# Search among crystals that contain cadmium for a given minimum direct gap

Aim: find which of 15 crystals that contain cadmium has a minimum direct gap of 0.97 eV, within 0.06 eV. The minimum direct gap is calculated with SCAN in GPAW 26.7.0, one candidate at a time.

Known values of mean nearest-neighbour distance from earlier calculations are given in the table for each candidate.

```
candidate         structure  mean nearest-neighbour distance (Å)
Cd2TeSe                 R3m                               2.6902
CdZnS2                 P3m1                               2.3787
CdTe            zinc blende                               2.8183
Cd4SeS3               P-43m                               2.5536
MgZn2CdO4                Pm                               1.9830
CdTe               wurtzite                               2.8198
ZnCd3S4               P-43m                               2.4142
InCdPS                  R3m                               2.5247
Mg2CdAs2              P-3m1                               2.6866
CdSe            zinc blende                               2.6449
ZnCdTe2                P3m1                               2.6823
CsCdF3     cubic perovskite                               2.4170
CdS             zinc blende                               2.5346
Cd3TeSe2              I-4m2                               2.6826
CdS               rock salt                               2.7206
```

For crystals that contain cadmium, earlier results link mean nearest-neighbour distance and minimum direct gap. A larger mean nearest-neighbour distance mostly comes with a smaller minimum direct gap. The choice below follows this.

Run 1 is for CdS (zinc blende). It gives 1.46 eV. This is too high. The next choice is CdSe, whose mean nearest-neighbour distance is larger, at 2.6449 Å. It gives 0.95 eV. This crystal is the one sought. The search ends.